**Adjustment of biaxial strain in the (0001) plane to set the density of NaBiS2 (R-3m)**

The biaxial strain in the (0001) plane is sought at which NaBiS2 (R-3m) has a density of 5.165 g/cm³, with a tolerance of 0.006 g/cm³. Calculations with PBEsol in GPAW 26.7.0 decide the question. Runs can be performed at 0, +0.75, +1.5 and +2.25 %, and at no other setting.

Run 1: at +0.75 %, result 5.203 g/cm³. It is known that stretching a crystal usually lowers its density. With the present value too high, the next run uses +1.5 % and gives 5.161 g/cm³. With this result the target of 5.165 g/cm³ is reached within the tolerance, and the search stops.